### Target maximum zone-centre phonon frequency without LO shift for SiGe (R3m): search over biaxial strain in the (0001) plane

Calculations with PBEsol in GPAW are used to determine the biaxial strain in the (0001) plane at which the maximum zone-centre phonon frequency without LO shift of SiGe (R3m) equals 457 cm⁻¹, within 2 cm⁻¹. Calculations are available only at the following settings: 0, +0.8, +1.6 and +2.4 %.

Starting at 0 %, the calculation returns 462 cm⁻¹. The first run used the extreme setting at one end of the available range, and its value was already too high. Only settings on one side of it could therefore bring the value down, and the next run used +1.6 %, which gave 443 cm⁻¹. The runs at 0 % and +1.6 % enclose the target, so the next run is placed at +0.8 %, yielding 453 cm⁻¹. The search ends without a match. The settings 0 % and +0.8 % are adjacent, and their results bracket the target of 457 cm⁻¹, yet both fall outside the tolerance. The closest result, 453 cm⁻¹, belongs to +0.8 %. A straight line between the two results meets the target at approximately +0.44 %.